Among 11 point defects in crystals that contain germanium, we searched for one with a maximum gap near the Fermi level of 1.5 eV, within 0.1 eV, calculating one candidate at a time with the unnamed plane-wave code at the PBEsol level.

From earlier calculations, the distance to the site's neighbours is available for all candidates. These values are listed below.

| candidate | crystal structure | defect | mean distance to neighbours (Å) |
|---|---|---|---|
| GeO2 | P4_2/mnm | In-doped, cell of 24 atoms | 2.081 |
| CdGeP2 | I-42d | Si-doped, cell of 40 atoms | 2.261 |
| MgGa2GeN4 | I-4 | Sc-doped, cell of 40 atoms | 2.047 |
| Mg2GeO4 | spinel | In-doped, cell of 56 atoms | 2.037 |
| BeCdGe2P4 | I-4 | Hg-doped, cell of 40 atoms | 2.481 |
| Ge2SnO6 | C2/c | Ga-doped, cell of 36 atoms | 1.998 |
| Hf2SiGeO8 | I-4m2 | Ta-doped, cell of 48 atoms | 1.876 |
| Ge3N4 | Fd-3m | 12.5% C | 1.988 |
| BaLiAgGeSe4 | I-4 | In-doped, cell of 32 atoms | 2.563 |
| Ge4Sn2Te3Se3 | Cm | Bi-doped, cell of 36 atoms | 3.057 |
| GeS2 | I-42d | 5% Te | 2.551 |

Earlier results for point defects in crystals that contain germanium show that those with a larger distance to the site's neighbours mostly have a smaller maximum gap near the Fermi level. This guides the choice among the candidates.

The search starts with Si-doped CdGeP2, which yields a maximum gap near the Fermi level of 0.9 eV.

Since the result falls short of the target, we moved to a smaller distance to the site's neighbours and calculated In-doped GeO2 (2.081 Å), obtaining 1.5 eV.

This matches the target of 1.5 eV within the tolerance, so this crystal is the one in question.